For In12CuAg2Au (Pmm2), the task is to tune the pressure until the lattice parameter a is 4.645 Å to within 0.002 Å. The calculations were done with r2SCAN in GPAW. Runs are limited to 0, 0.5, 1 and 2 GPa, and no other settings are available.

I started at 2 GPa and got 4.623 Å. The value so far is too low. Since pressure usually shortens the lattice parameters, the next setting to try is 1 GPa, which gave 4.646 Å. That sits within the tolerance of the target, so no further runs are needed. Total: two runs. Between the calculated settings, interpolation puts exactly 4.645 Å at around 1.043 GPa.